The strain along [001] under uniaxial stress is sought at which LaAlO3 (cubic perovskite) has a minimum direct gap of 5.196 eV, within 0.020 eV, using calculations with HSE06@PBE in GPAW 26.7.0. The crystal structures had been relaxed beforehand with PBE. Runs could be performed at 0, +1, +2 and +3 % and at no other settings.

At 0 %, the first run yields 5.315 eV.
The first run, at the extreme end of the available settings, gives a value above the target, so only the settings on one side remain. The next is +1 %, which gives 5.205 eV.
This lies within the tolerance, and the search ends after two runs.